The question here is at which strain along [0001] under uniaxial stress the density of states near the Fermi level of VMnC2 (P-6m2) reaches 0.457 states/eV per atom, within 0.006 states/eV per atom. Calculations with PBEsol in VASP answer it. One thing to be aware of is that the setting cannot be varied freely. Runs are possible at -3, -2, -1 and 0 % and at no other values.

I started at -1 %, which gives 0.372 states/eV per atom. That is too low, and one run alone does not tell which way to go, so the second run is at -3 %. It gives 0.457 states/eV per atom. This result is within the tolerance, which ends the search.